The goal is the share of Li replaced by Na that brings the density of Li2Te (antifluorite) to 3.499 g/cm³, within 0.020 g/cm³. We calculate with PBEsol in Quantum ESPRESSO. A run is possible at 0, 25, 62.5, 75 and 100 %, and at no setting in between or beyond.

At 62.5 %, the first calculation yields 3.133 g/cm³. Too low, but one run leaves the direction unknown. We therefore run at 100 %, which yields 3.022 g/cm³. Since the result moves away from the target, the next run goes to 25 %, on the other side. It gives 3.292 g/cm³. We keep the direction and extend the step to 0 %, which returns 3.507 g/cm³. The result is close enough to the target, and no further run is needed. Interpolating between runs puts exactly 3.499 g/cm³ at about 0.9 %.